We look for the biaxial strain in the (001) plane that brings the in-plane stress of SiGe2C (P-4m2) to 5.31 GPa within 0.60 GPa, calculating with PBE in GPAW 26.7.0. The possible settings for a run are limited to -3, -1.5, +1.5 and +3 %, so the answer has to be found among these values.

Run 1 is made at -3 %. It gives -6.53 GPa. The present result is too low, and more stretching needs more tensile stress. This points to +1.5 % as the next setting. There the value comes out at 2.77 GPa.

A linear estimate from the last two points puts the target near +2.7 %, so the run is made at +3 %, the closest setting available, and gives 5.23 GPa. This value satisfies the tolerance, so the protocol stops at this point.